This section determines the biaxial strain in the (100) plane for which the density of MgZn2O3 (Cm) is 4.652 g/cm³ within 0.007 g/cm³. All runs use r2SCAN in VASP. Runs are available at 0, +1.2, +2.4 and +3.6 % and at no intermediate or further settings.

Starting at +1.2 %, the calculated value is 4.696 g/cm³.

So far the result is too high. From physics, stretching a crystal usually lowers its density. Accordingly, +2.4 % was run next, and it gave 4.648 g/cm³. This is sufficiently close to the target of 4.652 g/cm³, so the search ends after two runs.